Here the question is which of 15 crystals of space group Cm reaches a shear modulus of 38 GPa, give or take 3 GPa. The shear modulus is computed for one candidate at a time, with SevenNet-0 in SevenNet 0.13.0.

The following table collects the volume per atom of the candidates, as obtained in earlier calculations.

```
candidate    volume per atom (Å³)
AlB5Sb6                      19.8
Ga3InSb2P2                   26.4
La2TaSbO8                    14.0
Sc2AlGaSiO8                  10.7
In6PN5                       17.6
Mg4CdO5                      13.1
Ni3Sn3Bi                     19.0
Zn3CdO4                      13.5
NbSb3O10                     14.5
HfGeSn2O8                    13.4
HfTiN2                       10.7
Hf8C3N3                      13.9
NiPd2Sb4                     21.3
Ge3SnPb3C                    28.9
Mg3Zn2CdO6                   13.0
```

The choice is guided by earlier results for crystals of space group Cm, in which a larger volume per atom mostly goes with a lower shear modulus. First, Ni3Sn3Bi is calculated, with a result of 19 GPa. The result is too low. Going to a smaller volume per atom leads us to NbSb3O10 (volume per atom 14.5 Å³), with a result of 26 GPa. The value is too low. Mg3Zn2CdO6, whose volume per atom is smaller at 13.0 Å³, comes next and gives 37 GPa. That is within the tolerance, so the search ends with this crystal.